## Selecting from crystals of three elements by volume per atom

Of 14 crystals of three elements, the aim was to identify one with a volume per atom of 14.66 Å³, to within 0.60 Å³. The volume per atom was obtained with PW91 in VASP, candidate by candidate. The table below gives the mean atomic mass of every candidate, which was known beforehand.

```
candidate         mean atomic mass (u)
KNbO3 (Amm2)                        36
Al3InO6 (R3)                        29
GeSnO4 (Cmmm)                       43
SiSn2Pb (P-4m2)                    118
Mn3GaC (Pm-3m)                      49
AlBiO3 (R3m)                        57
MgNi3C (Pm-3m)                      42
Cu2AuBi3 (P-3m1)                   159
ZnAgPt2 (P4/mmm)                   141
Mn3InC (Pm-3m)                      58
ZrSiS4 (Cmmm)                       41
Si5GeN8 (F-43m)                     23
NaAlPt3 (P6/mmm)                   127
HfSi2O6 (C2)                        37
```

For crystals of three elements, a higher mean atomic mass had mostly coincided with a larger volume per atom in earlier results, so candidates were selected with this in mind.

1. The calculation for ZrSiS4, the first candidate, gave 20.26 Å³.
2. To bring the value down, the search moved to a lower mean atomic mass: Si5GeN8, with 23 u, gave 8.71 Å³.
3. Based on a linear estimate from the last two results, the target corresponded to a mean atomic mass of about 32 u. Next came Al3InO6, the nearest remaining candidate (29 u), which gave 9.71 Å³.
4. This was too low, so a crystal with a higher mean atomic mass was tried next: HfSi2O6, with a mean atomic mass of 37 u. It gave 16.23 Å³.
5. This was too high, so a crystal with a lower mean atomic mass was tried next: KNbO3, with a mean atomic mass of 36 u. It gave 13.65 Å³.

No candidate was found to meet the requirement. From the computed values and the search rule, the mean atomic mass of the wanted crystal was expected to lie between 36 u and 37 u. None of the candidates not yet calculated fell there. The best result remained 13.65 Å³, obtained for KNbO3, after five runs in total.